A net spin moment per atom of 1.10 μB, to within 0.05 μB, is the aim of a search among 9 crystals that contain iron. Candidates are calculated one at a time with PBEsol in SIESTA.

Earlier calculations give the following values of the density of states near the Fermi level for the candidates.

| candidate | DOS within 0.2 eV of the Fermi level (states/eV per atom) |
|---|---|
| TiFeO3 (R3c) | 0.5 |
| MnFeNi2 (Pmmm) | 1.2 |
| Fe3N (P6_322) | 0.8 |
| FeW3 (Fm-3m) | 0.6 |
| MnFe2Co (Cmmm) | 1.3 |
| FeRu (P4/nmm) | 1.0 |
| FeRh (CsCl type) | 1.0 |
| Fe3Se4 (C2/m) | 0.9 |
| FeCoNiCu (Pmm2) | 0.8 |

Earlier results for crystals that contain iron indicate that a higher density of states near the Fermi level mostly comes with a larger net spin moment per atom, and the candidates are chosen with this in mind.

The search starts with MnFeNi2, giving 1.23 μB. This is too high, so a crystal with a lower density of states near the Fermi level is taken next: FeRu, with 1.0 states/eV per atom. It gives 1.09 μB. The target value of 1.10 μB is reached with this crystal, after two runs in total.